**NaBr (rock salt): adjusting strain along [001] under uniaxial stress to obtain a required band gap**

The aim is to find the strain along [001] under uniaxial stress at which NaBr (rock salt) attains a band gap of 5.067 eV (tolerance 0.006 eV). Calculations with r2SCAN+D3(BJ) in GPAW 26.7.0 are used to answer this. Only the settings -2, -1, 0, +1 and +2 % are accessible to the calculations.

A first calculation is made at 0 %, with the result 5.084 eV. A second run is needed to find the direction, the first value being too high. It is made at +1 % and gives 5.053 eV. The search ends without a suitable setting. Settings 0 % and +1 % are adjacent and bracket the target of 5.067 eV, but both results fall outside the tolerance. Of the two, +1 % comes closest, at 5.053 eV. A straight line between them would meet the target near +0.5 %.